Search among 14 crystals that contain nickel for a density of 15.25 g/cm³, within 0.30 g/cm³. Each candidate is calculated separately with EAM, using LAMMPS. For each candidate, the mean atomic mass is already available:

| candidate | mean atomic mass (u) |
|---|---|
| Fe5Co2Ni3 (P4/mmm) | 57.3 |
| Al3CoNi2 (P2/m) | 42.9 |
| NiCu7Ag2Pt2 (Pmm2) | 92.5 |
| NiCuMo (P3m1) | 72.7 |
| Fe8Co7Ni (P4/mmm) | 57.4 |
| CoNi2Cu (R3m) | 60.0 |
| Fe2NiPt5 (I4/mmm) | 143.2 |
| Fe2Co3Ni2Pt (Pmmm) | 75.1 |
| Fe4Ni (C2/m) | 56.4 |
| FeNi2Pd (R3m) | 69.9 |
| Ni3Pt2 (I4/mmm) | 113.2 |
| FeCo5NiPt (Immm) | 75.5 |
| Fe2Co3Ni3 (Pmmm) | 58.1 |
| Fe3CoNi7Pd (Pmm2) | 62.0 |

The choice is guided by earlier results for crystals that contain nickel: in these, a higher mean atomic mass mostly comes with a higher density.

First candidate: FeCo5NiPt, with 11.06 g/cm³.

The last result is too low, so the next candidate has a higher mean atomic mass: Ni3Pt2, with 113.2 u. It gives 15.24 g/cm³.

The tolerance is met, and the search ends with this crystal.